This search looks for a crystal with a volume per atom of 11.993 Å³, within 0.900 Å³, among 15 crystals that contain magnesium. Each candidate in turn gets a PET-MAD-S 1.6 calculation in UPET. Below, each candidate appears with its known mean atomic mass.

| candidate | mean atomic mass (u) |
|---|---|
| CaMgS2 (Fd-3m) | 32.1 |
| MgZnTeSe (Pmm2) | 74.1 |
| MgHgTeSe (R3m) | 107.9 |
| Mg4CuAu3Sn4 (P-43m) | 102.2 |
| MgAuF3 (cubic perovskite) | 55.7 |
| Mg3CdF8 (Pm-3m) | 28.1 |
| MgIrAs2 (R3m) | 91.6 |
| MgAl2 (Cmcm) | 26.1 |
| Mg3ZnO4 (P-43m) | 25.3 |
| K6MgTe4 (P6_3mc) | 69.9 |
| Mg5HgTe6 (Cm) | 90.6 |
| MgZnTe2 (P-4m2) | 86.2 |
| Mg3ZnCd2Se3S3 (Cm) | 58.0 |
| SrMgSO (R3m) | 40.0 |
| MgZnCd2TeS3 (Pm) | 67.3 |

The search draws on earlier results for crystals that contain magnesium, which show that a higher mean atomic mass mostly comes with a larger volume per atom. A calculation on CaMgS2 opens the search and returns 20.263 Å³. Too high, so we turn to MgAl2, whose mean atomic mass of 26.1 u is lower. It gives 17.791 Å³. The result lies above the target. We move to a lower mean atomic mass and take Mg3ZnO4 (25.3 u), which yields 11.827 Å³. This meets the target of 11.993 Å³, and the search stops after three runs.